## Which of the crystals that contain phosphorus has the wanted band gap?

Exercise: which of 9 crystals that contain phosphorus has a band gap of 0.28 eV, within 0.04 eV? The band gap is calculated with revTPSS in VASP, one candidate at a time. Before these calculations, the structures had been relaxed with r2SCAN.

For every candidate we already know the mean atomic mass. The table gives it.

| candidate | mean atomic mass (u) |
|---|---|
| K4ZnAsP (R3m) | 46.8 |
| Zn2PHO5 (P-1) | 27.0 |
| TaWMoP3 (Amm2) | 92.3 |
| Hf2Ni8AsP3 (Amm2) | 71.0 |
| AlIn5As5P (Pm) | 83.9 |
| Y4AsPSe3 (P-6m2) | 77.6 |
| Ga5P4N (Imm2) | 48.7 |
| AlInSbP (R3m) | 73.6 |
| B4Sb2PN (R3m) | 41.5 |

Earlier results for crystals that contain phosphorus show that those with a higher mean atomic mass mostly have a smaller band gap. We use this to choose the next candidate. First we calculate Y4AsPSe3. This gives 0.00 eV. This is too low. So we pick a crystal with a lower mean atomic mass: Hf2Ni8AsP3, with 71.0 u. It gives 0.00 eV. We are too low. A crystal with a lower mean atomic mass should help. Ga5P4N has 48.7 u and gives 0.30 eV. This matches the target of 0.28 eV, so this crystal is the answer.